Search over biaxial strain in the (001) plane for a target strain normal to the plane of ZrSi (Pnma)

For ZrSi (Pnma), the biaxial strain in the (001) plane is sought at which the strain normal to the plane equals 0.753 % to within 0.200 %. The runs were made in UPET 0.3.1 with PET-OMat-S. Only the settings -3, -1.5, +1.5 and +3 % are available for the runs.

A first run was made at +3 %, giving -1.478 %. It is known that a crystal that is stretched in a plane usually gets thinner across it. As the current value is too low, +1.5 % is chosen for the next run, and a value of -0.755 % is obtained. According to a straight line through the last two points, the target lies at about -1.6 %. A run at the nearest setting, -1.5 %, yielded 0.800 %. The tolerance is met, so the search is ended here.

The table below lists every run described above, in chronological order.

```
strain (%)	normal strain (%)
3	-1.478
1.5	-0.755
-1.5	0.800
```